Selecting from crystals that contain zinc by mean nearest-neighbour distance

Which of the 9 crystals that contain zinc reaches a mean nearest-neighbour distance of 2.6899 Å, within 0.0200 Å? To answer this, LDA calculations in VASP are run for one candidate at a time.

The following table gives the mean atomic mass of each candidate, which is already known.

```
candidate           mean atomic mass (u)
MgZn4Te5 (I-4m2)                   92.38
ZnCd2Hg3Te6 (Cm)                  138.13
Zn2SO (P4/mmm)                     44.70
TiZn3 (Cu3Au type)                 61.00
Zn8Cd2TeSe4S5 (Pm)                 67.58
ZnHg3Te2Se2 (Cm)                  135.04
MgZn2O3 (Cmc2_1)                   33.84
MgZnTe2 (R3m)                      86.22
ZnHgS2 (P3m1)                      82.52
```

Guiding the choice is a trend seen in earlier results for crystals that contain zinc, where a higher mean atomic mass mostly goes with a larger mean nearest-neighbour distance.

Starting with MgZnTe2, the calculation gives 2.6437 Å. The value lies below the target, so the search turns to a higher mean atomic mass and takes MgZn4Te5, at 92.38 u. This gives 2.6216 Å. Moving away from the target, the result for MgZn4Te5 goes against the rule of thumb, and the mean atomic mass is evidently not all that counts. The search goes on. Since the result is below the target, the next candidate has a higher mean atomic mass. The choice is ZnHg3Te2Se2 (135.04 u), which gives 2.5882 Å. The result for ZnHg3Te2Se2 moved away from the target, against the rule of thumb, so the mean atomic mass is not all that counts. The search continues. Since the result is below the target, the next candidate has a higher mean atomic mass. The choice is ZnCd2Hg3Te6 (138.13 u), which gives 2.7095 Å. Its value matches the target of 2.6899 Å within the tolerance, so the search ends here.